The target is a bulk modulus of 71.7 GPa, within 3.0 GPa. The candidates are 16 crystals that contain calcium. One candidate at a time is calculated with PBE in Quantum ESPRESSO.

Earlier calculations give the formation energy of each candidate. The table lists these values.

| candidate | structure | formation energy (eV/atom) |
|---|---|---|
| Ca6SnPbO2 | Fm-3m | -1.5949 |
| CaSe | rock salt | -2.0301 |
| CaHg | CsCl type | -0.5662 |
| Sr2CaMoO6 | Fm-3m | -2.6327 |
| Ca2Si | antifluorite | -0.4514 |
| CaMg3O4 | Pm-3m | -2.6086 |
| CaPbTe2 | P4/mmm | -1.0284 |
| RbKCa2F6 | Fm-3m | -3.4486 |
| CaPd | CsCl type | -0.6589 |
| CaCdH2Cl2O2 | P3m1 | -1.6218 |
| K2CaIN | P4/mmm | -0.5497 |
| Ca6Ge2SO | Fm-3m | -1.2539 |
| CaTi2PbO6 | Pmm2 | -2.7340 |
| Ca2N | R-3m | -0.7669 |
| Cs2CaHgF6 | Fm-3m | -2.7210 |
| SrCaF4 | P4/mmm | -3.9206 |

This search draws on earlier results for crystals that contain calcium. In those, the bulk modulus was mostly lower when the formation energy was higher. The next candidate is chosen accordingly.

The search starts with Cs2CaHgF6. The result is 47.2 GPa. This is below the target. The next candidate should have a lower formation energy. The choice is RbKCa2F6 (-3.4486 eV/atom), which gives 47.8 GPa. The target is higher. Hence SrCaF4 is tried, whose formation energy is lower at -3.9206 eV/atom. Its value is 70.5 GPa. This result meets the target of 71.7 GPa. The search ends with this crystal.